So, for BN (single layer): which biaxial strain in its plane brings its maximum zone-centre phonon frequency without LO shift to 1256 cm⁻¹, to within 6 cm⁻¹? We'll work it out with PBE, using CP2K. Keep in mind that the choices are 0, +0.8, +1.6 and +2.4 %. We can't do a run at any other setting.

We start at 0 % and get 1341 cm⁻¹. Here the first run already used the outermost setting and landed too high. With only one side left to try, we take +0.8 %, and the result is 1298 cm⁻¹.

A straight line through the last two runs hits the target at about +1.58 %. The nearest setting we can use is +1.6 %, which gives 1255 cm⁻¹. This is close enough to 1256 cm⁻¹, within the tolerance, so the search is done after three runs.